Using LDA in GPAW 26.7.0, we calculate the band gap of 9 crystals of space group Pc one after the other until one of them comes within 0.08 eV of 0.88 eV. The crystal structures had been relaxed with PBEsol before these calculations.

Each candidate's mean atomic mass is already available and is shown in the table.

| candidate | mean atomic mass (u) |
|---|---|
| Al4As3P | 45.5 |
| Ga4As3P | 66.8 |
| In4As3P | 89.4 |
| HfVSe4 | 90.9 |
| ZrWN2O2 | 55.8 |
| HfGeO4 | 52.5 |
| HfTiSe4 | 90.4 |
| Nb2AsPO8 | 35.0 |
| HfSnSe4 | 102.2 |

In crystals of space group Pc, as earlier results show, the band gap mostly decreases as the mean atomic mass becomes higher. This served as our guide in the search.

For HfGeO4, the first candidate, the calculated band gap is 3.59 eV. Since the value is too high, the next choice is HfSnSe4, with a higher mean atomic mass of 102.2 u. Its result is 0.00 eV. A linear estimate from the last two results gives a mean atomic mass of about 90.0 u. The closest remaining candidate is HfTiSe4, at 90.4 u. It gives 0.25 eV. A straight-line estimate through the latest two results gives a mean atomic mass of about 60.7 u. Of the candidates not yet calculated, ZrWN2O2 lies nearest, at 55.8 u, and yields 0.83 eV. Since this crystal meets the target, we stop here.